# Target electron affinity for Ge (diamond): search over thickness of a hydrogen-capped film with (111) faces

The aim is to find the thickness of a hydrogen-capped film with (111) faces at which the electron affinity of Ge (diamond) reaches 3.96 eV, within 0.01 eV. This is determined by calculations with PBEsol in Quantum ESPRESSO 7.5. Calculations are available only at the following settings: 6.5, 9.8, 13.1 and 16.4 Å.

Run 1 is made at 16.4 Å and gives 4.11 eV. The first run used the extreme setting at one end of the available range, and its value was already too high. Only settings on one side of it could therefore bring the value down, and the next run used 13.1 Å, which gave 4.09 eV. The direction was correct but the step too small. Continuing to 9.8 Å gives 4.05 eV. The last step went in the right direction but not far enough. The next run, further on at 6.5 Å, gives 3.95 eV. This lies within the tolerance of the target value, and the search ends here.